Which value of the biaxial strain in the (001) plane gives Mn3Co3Sn2 (Amm2) the wanted maximum atomic spin moment

This section finds the biaxial strain in the (001) plane that gives Mn3Co3Sn2 (Amm2) a maximum atomic spin moment of 2.19 μB, within 0.01 μB. All runs used PBEsol as implemented in FLEUR. Structural relaxation had been done with PBE before these calculations. Only -3, -2, -1 and 0 % are available as settings for the runs.

The first run, at -1 %, gives 2.35 μB. Too high. The next run, at -3 %, shows which way to go: it gives 2.19 μB. This meets the target within the tolerance. The search required two runs.